Matching a wanted in-plane stress in SiO2 (I-42d) by changing the biaxial strain in the (001) plane

The task is to find the biaxial strain in the (001) plane at which SiO2 (I-42d) has an in-plane stress of 0.6 GPa, within 0.1 GPa. I use CHGNet 0.3.0 calculations in the chgnet package for it. Keep in mind that the setup allows -2, -1, +1 and +2 % and nothing else.

The first result, at −1 %, is −0.2 GPa. The value so far is too low. Since more stretching needs more tensile stress, I move to +2 %, which gives 0.9 GPa. From the last two runs, a linear estimate gives about +1.2 %. The nearest available setting is +1 %, and there I get 0.5 GPa. This meets the target 0.6 GPa within the tolerance, so no further runs are needed.